# Worked example: which of the crystals that contain selenium has the wanted effective electron mass

The task is to find, among 9 crystals that contain selenium, a crystal with an effective electron mass of 0.16 mₑ, within 0.01 mₑ. The effective electron mass is computed for one candidate after another, using PBEsol+U in VASP 6.6.1. All crystal structures had been optimized with r2SCAN before the calculations.

Earlier calculations give the band gap of each candidate. The table below lists these values.

| candidate | structure | band gap (eV) |
|---|---|---|
| Cd4Pb2Se3S3 | P3m1 | 1.2 |
| Zn2BeSe2S | P3m1 | 2.1 |
| Mn2Cd4Se3S3 | P3m1 | 0.5 |
| Zn2SeS | R3m | 1.8 |
| Mg2Cd4Se3S3 | P3m1 | 1.0 |
| MgZnSeS | P3m1 | 2.1 |
| Cd2SeS | R3m | 0.6 |
| Zn2Cd4Se3S3 | P3m1 | 0.7 |
| Mg2SeS | R3m | 2.6 |

For crystals that contain selenium, earlier results link the band gap to the effective electron mass. A larger band gap mostly comes with a larger effective electron mass. The search follows this trend.

Step 1: calculate Mg2SeS. The result is 0.22 mₑ. The last result lies above the target. We pick Zn2BeSe2S, since its band gap of 2.1 eV is smaller. Its result is 0.16 mₑ. The value matches the target within the tolerance. This crystal is the one sought, found after two runs.